## Lattice parameter a of AlB3N4 (P-6m2) as a function of pressure

Using MACE 0.3.16 with MACE-MPA-0+D3(BJ), runs for AlB3N4 (P-6m2) at different values of pressure are made until the lattice parameter a comes within 0.0009 Å of 2.6884 Å. Runs can be done at 0, 2, 4 and 6 GPa only.

Run 1, at 0 GPa, comes out at 2.7004 Å.

Result too high at this point. It is known that pressure usually shortens the lattice parameters. Following that, 4 GPa was tried and gave 2.6911 Å.

The target should fall at about 5.2 GPa, going by a straight line through the last two runs. 6 GPa is the nearest available choice and gives 2.6865 Å.

Closing this search with no hit. Best result is 2.6865 Å from 6 GPa. The target, 2.6884 Å, falls between the results for the adjacent settings 4 GPa and 6 GPa, and a straight line between them would reach it near 5.2 GPa.